Selecting among crystals that contain tantalum by bulk modulus

The search covers 9 crystals that contain tantalum, looking for a bulk modulus of 295.6 GPa with a tolerance of 6.0 GPa. Each candidate is calculated separately with PET-OMAD-S in UPET. Earlier calculations provide the formation energy of all candidates, as summarized below.

| candidate | structure | formation energy (eV/atom) |
|---|---|---|
| TaMoN2 | P4/mmm | -0.697 |
| TaInC2 | P6_3mc | 0.509 |
| TaNbSi | Fmmm | -0.605 |
| TaNbRuW | F-43m | -0.104 |
| Ta2MoSi6 | C222 | -0.562 |
| TaWSi2Ge2 | Cmmm | -0.275 |
| TaSiC2 | R3m | 0.065 |
| TaV5N6 | P-62m | -1.289 |
| Ta2NbC3 | P-3m1 | -0.672 |

The choice is guided by earlier results for crystals that contain tantalum: in these, a higher formation energy mostly comes with a lower bulk modulus.

Calculation starts with TaMoN2, whose bulk modulus comes out at 330.5 GPa. Since the result exceeds the target, the next choice is Ta2MoSi6, whose formation energy of -0.562 eV/atom is higher. It yields 184.2 GPa. A straight line through the last two results puts the target at a formation energy of about -0.665 eV/atom. Of the remaining candidates, Ta2NbC3 comes nearest with -0.672 eV/atom and gives 295.7 GPa. The search therefore ends here, with this crystal as the one sought.